**Target lattice parameter c of Mg2AlTlCl8 (Cmmm) via control of pressure**

Objective: find the pressure at which the lattice parameter c of Mg2AlTlCl8 (Cmmm) reaches 8.0077 Å within 0.0090 Å. Each run is a PBEsol calculation in VASP. Runs are available only at the following settings: 0, 0.5, 1, 1.5 and 2 GPa.

Run 1, at 0 GPa: 8.5077 Å.

As pressure usually shortens the lattice parameters, a value that is too high indicates on which side to continue. The next run uses 1 GPa and yields 8.0081 Å. This meets the target: at 1 GPa the value is 8.0081 Å. The search used two runs.